Finding a crystal with a given density among crystals of space group P-3m1

Our goal is a crystal with a density of 8.365 g/cm³, allowing 0.300 g/cm³ either way. There are 14 crystals of space group P-3m1 to choose from, and each calculation, done with PBEsol in VASP, covers one of them.

The table below gives the mean atomic mass of each candidate, which is known beforehand.

| candidate | mean atomic mass (u) |
|---|---|
| Fe2Si | 46.59 |
| Cd3Ag2Au3Pd4 | 130.80 |
| AlGaAg2O4 | 47.06 |
| ZrTiO4 | 33.85 |
| Al3Cu2 | 41.61 |
| Sr2TiSnS6 | 53.42 |
| LaYAl2O6 | 37.78 |
| MgBe2P2 | 20.86 |
| Ba3SrRu2O9 | 56.38 |
| ZnBe2N2 | 22.28 |
| CuAu3Sn4 | 141.16 |
| V2N3 | 28.78 |
| SrSi2Sn2 | 76.24 |
| Y3ZnTl2 | 123.48 |

This trend holds for crystals of space group P-3m1 in earlier results: a higher mean atomic mass mostly comes with a higher density. It helps us decide which candidate to try.

We start with Sr2TiSnS6, which gives 3.981 g/cm³. This is too low, so a crystal with a higher mean atomic mass is chosen next: Y3ZnTl2, with a mean atomic mass of 123.48 u. It gives 8.280 g/cm³. This crystal fits the target, and the search is done.